The question is this. At which strain along [1-100] under uniaxial stress does the density of MgZn5O6 (P3m1) reach 5.195 g/cm³, within 0.004 g/cm³? Calculations with PBEsol in VASP will answer it. The choice of setting is limited. A run can be made at -3, -1.5, 0, +1.5 and +3 % only.

At -3 %, the starting point, the value is 5.263 g/cm³. So far the result is too high. It is known that stretching a crystal usually lowers its density. The search therefore moves to -1.5 %. The value there is 5.240 g/cm³. Drawing a straight line through the last two points, we expect the target near +1.4 %. The run at +1.5 %, the nearest setting, gives 5.198 g/cm³. The result is close enough to 5.195 g/cm³. The search is complete after three runs.